To find the pressure that brings the volume per atom of Na2SeO (P-6m2) to 19.80 Å³ (within 0.20 Å³), I ran a series of PBE calculations with GPAW. You can't pick an arbitrary value here. Runs are possible only at 0, 2.5, 5 and 10 GPa.

The first run, at 10 GPa, gives 15.74 Å³. At this point the result is too low. The physics helps here: pressure lowers the volume per atom. So 5 GPa is the sensible next step, and it returns 17.18 Å³. The direction was right, but the change was too small. Going further, to 2.5 GPa, gives 18.24 Å³. From the last two results, a straight line hits the target at roughly -1.2 GPa. The nearest setting, 0 GPa, gives 19.78 Å³. That is within the tolerance, so the search stops here.